This search looked for the strain along [110] under uniaxial stress at which BaSnF4 (P4/nmm) had a minimum direct gap of 3.51 eV, within 0.01 eV. All runs used revPBE+D3(BJ) in VASP. Structural relaxation had been carried out earlier with PBE+D3(BJ), and the relaxed structures were used as given. Runs were limited to 0, +1, +2 and +3 %, and the answer was sought among these settings only.

At +3 %, the first calculation gave 3.44 eV. The opening run sat at one end of the range of settings, and its result was too low. That left settings on one side only, and the run at +2 % that followed gave 3.51 eV. This was within the tolerance, and the search ended there.